**Finding the biaxial strain in the (0001) plane that gives In4Te2SeS (P3m1) a target density**

This section finds the biaxial strain in the (0001) plane that gives In4Te2SeS (P3m1) a density of 5.24 g/cm³. The tolerance is 0.01 g/cm³. PBE+D3(BJ) calculations in VASP are used. The choice of setting is limited to 0, +1.5, +3 and +4.5 %.

At 0 %, the first run gives 5.43 g/cm³. So far the value is too high. We know that stretching a crystal usually lowers its density. The search therefore moves to +3 % and obtains 5.24 g/cm³. That is close enough to 5.24 g/cm³. No further runs are needed.